Screening crystals of 5 elements for a target bulk modulus

The task is to find, among 12 crystals of 5 elements, one whose bulk modulus is 106.21 GPa within 4.00 GPa. Calculations use SevenNet-l3i5 in SevenNet, one crystal at a time. Earlier calculations give the following volume per atom for the candidates.

```json
[
  {"candidate": "ZnCd3Te2SeS (Pm)", "volume per atom (Å³)": 30.2},
  {"candidate": "MgCdGeSnO6 (R3)", "volume per atom (Å³)": 11.7},
  {"candidate": "Na4SiGeSO5 (Cm)", "volume per atom (Å³)": 15.8},
  {"candidate": "Mg4SiGe2SnO12 (P1)", "volume per atom (Å³)": 11.4},
  {"candidate": "BaSrTiSnO6 (Pmm2)", "volume per atom (Å³)": 13.6},
  {"candidate": "AlGaIn3P3N2 (Cm)", "volume per atom (Å³)": 19.0},
  {"candidate": "SrAlGaGe2O8 (P3)", "volume per atom (Å³)": 15.4},
  {"candidate": "Zn2Hg2TeSe2S (P3m1)", "volume per atom (Å³)": 27.6},
  {"candidate": "Li2TaNbGe2O10 (P2_1/m)", "volume per atom (Å³)": 12.7},
  {"candidate": "SrCaHf2O4F4 (Pm)", "volume per atom (Å³)": 13.0},
  {"candidate": "Na2LiGa3Se3S3 (P31c)", "volume per atom (Å³)": 20.2},
  {"candidate": "Li4VMnCo2P4 (I-42m)", "volume per atom (Å³)": 13.8}
]
```

The choice is guided by earlier results for crystals of 5 elements: where the volume per atom is larger, the bulk modulus is mostly lower.

For Zn2Hg2TeSe2S, the first candidate, the result is 44.66 GPa. Too low, so next is Na4SiGeSO5, with its smaller volume per atom (15.8 Å³). It comes out at 46.40 GPa. Too low. Next comes Mg4SiGe2SnO12, with a smaller volume per atom of 11.4 Å³, giving 107.92 GPa. This is the crystal that was sought, and the search ends.